We looked for the share of Fe replaced by Al at which the density of Fe4Co (I4/m) comes to 8.10 g/cm³, allowing a tolerance of 0.20 g/cm³. Each run used PBE in the unnamed plane-wave code. Bear in mind that we can only look at 0, 25, 50, 75 and 100 %, since those are the settings for which runs can be done here.

At 25 %, the starting point, the result is 7.14 g/cm³. That is too low, and one run alone does not show which way to move, so a second run was made at 0 %. It gives 8.10 g/cm³. This is within the tolerance of the target, so the search stops here after two runs.